Screening crystals that contain phosphorus by shear modulus

Among 12 crystals that contain phosphorus, one with a shear modulus of 95.28 GPa to within 3.00 GPa is sought. Each candidate in turn is calculated with SevenNet-l3i5 in SevenNet. Earlier calculations give the volume per atom of each candidate, as listed below.

| candidate | volume per atom (Å³) |
|---|---|
| Mn3Ni3AsP2 (P-6) | 11.931 |
| AlGaIn4As5P (Cm) | 27.050 |
| AlGa2As2P (Cm) | 22.619 |
| Al2Ga3InP6 (Pm) | 21.665 |
| NbPO4 (Cmmm) | 9.961 |
| Rb2Cd8As5P (Pm) | 28.157 |
| W6P5N (P-62m) | 13.465 |
| W3PN2 (P-62c) | 11.651 |
| AlIn2B2P5 (Cm) | 17.442 |
| CdGeAsP (R3m) | 25.664 |
| Nb4BPS2 (P-3m1) | 15.290 |
| Li6AsPO8 (P23) | 10.346 |

The choice of candidates rests on earlier results for crystals that contain phosphorus: in these, a larger volume per atom usually comes with a lower shear modulus.

Rb2Cd8As5P is taken first, with a result of 13.47 GPa. Too low a result calls for a smaller volume per atom. The choice falls on W3PN2, whose volume per atom is 11.651 Å³, and it gives 116.57 GPa. A straight line through the last two results suggests a volume per atom near 15.059 Å³. Nb4BPS2, at 15.290 Å³, is the nearest remaining candidate and yields 62.75 GPa. The last two results, joined by a straight line, point to a volume per atom of about 13.091 Å³. The next candidate is W6P5N, whose volume per atom of 13.465 Å³ comes closest, and it gives 96.54 GPa. The value matches 95.28 GPa within the tolerance, so this is the crystal sought.